A search among crystals of space group P-6m2 for a chosen maximum zone-centre phonon frequency without LO shift

My question here is which of 10 crystals of space group P-6m2 reaches a maximum zone-centre phonon frequency without LO shift of 302.0 cm⁻¹, with a tolerance of 30.0 cm⁻¹. I answered it by calculating candidates one after another with rev-vdW-DF2 in VASP.

For each candidate I already have the mean nearest-neighbour distance from previous calculations, which the following table lists.

```
candidate,mean nearest-neighbour distance (Å)
B2AsN,1.764
B6PN5,1.535
WMoO4,2.044
WMoS4,2.413
Ga2TeSe,2.523
BAs,1.956
SnC,2.079
GaBP2,2.088
ZrMoSe4,2.625
ZrSiC2,2.027
```

My choice is guided by earlier results for crystals of space group P-6m2, in which those with a larger mean nearest-neighbour distance mostly show a lower maximum zone-centre phonon frequency without LO shift.

1. The first candidate is B2AsN, with a maximum zone-centre phonon frequency without LO shift of 1187.1 cm⁻¹.
2. Too high. The next choice is therefore WMoS4, with a larger mean nearest-neighbour distance of 2.413 Å. Its result is 459.7 cm⁻¹.
3. The straight line through the previous two points meets the target at a mean nearest-neighbour distance near 2.554 Å. I chose Ga2TeSe, at 2.523 Å, as the nearest remaining candidate and found 283.5 cm⁻¹.

I stop here, since this crystal meets the target of 302.0 cm⁻¹.